Question: which strain along [110] under uniaxial stress gives Ga2FeCo (P4/mmm) a mean nearest-neighbour distance of 2.4229 Å, to within 0.0020 Å? Runs with VASP 6.6.1 at the PBEsol level settle it. No setting other than -3.6, -2.4, -1.2 and 0 % can be run.

At 0 %, the starting value is 2.4623 Å. -2.4 % is run next, because the value is too high and stretching a crystal usually moves its atoms apart. It gives 2.4354 Å. A linear estimate from the last two runs puts the target at about -3.5 %, so we run the closest setting, -3.6 %, and get 2.4239 Å. This lies close enough to the target of 2.4229 Å, and the search is complete after three runs.